Search over strain along [001] under uniaxial stress for a chosen density of ZrZn2 (cubic Laves)

I want the strain along [001] under uniaxial stress that brings the density of ZrZn2 (cubic Laves) to 7.72 g/cm³, within 0.01 g/cm³, and I find it through PBEsol calculations in Quantum ESPRESSO 7.5. Calculations can be run at -3, -2, -1 and 0 %, but not at values in between or beyond these.

My first run is at 0 % and gives 7.69 g/cm³. So far the result has been too low. Stretching a crystal usually lowers its density, which is why I chose −2 % for the next run. The result was 7.75 g/cm³.

A straight line through the last two runs reaches the target at about −1.0 %. The nearest available setting is −1 %, which gives 7.72 g/cm³. This result is close enough to the target of 7.72 g/cm³, and I end the search after three runs.